We calculate the band gap of 10 crystals of space group P-43m one by one with HSE06 in VASP until one reaches 2.6 eV within 0.2 eV.

The candidates and their volumes per atom, known from earlier calculations, appear in the table.

```
candidate    volume per atom (Å³)
Nb4Co4SiGe3                 14.77
Be4S3O                      12.12
CaHF                        13.57
Ga3BN4                       9.76
ScGa3N4                     12.13
B4AsN3                       7.64
Hg3PbTe4                    38.56
Mg3ZnSe4                    25.47
HgPb3Se4                    37.43
GaB3N4                       7.09
```

For crystals of space group P-43m, earlier results show that the band gap mostly falls as the volume per atom rises, with a larger volume per atom giving a smaller band gap. This steers the search. The search begins with CaHF. Its band gap is 5.0 eV. We are above the target and move to a larger volume per atom: Mg3ZnSe4, at 25.47 Å³, yields 3.2 eV. The last value lies above the target, so the next candidate needs a larger volume per atom. We choose HgPb3Se4 (37.43 Å³), which gives 0.3 eV. This report ends the search with no match. The results and the search rule narrow the volume per atom of the wanted crystal to a range from 25.47 Å³ to 37.43 Å³. The candidates we have not yet tried all lie outside that range. Of the results we have, Mg3ZnSe4's 3.2 eV comes closest.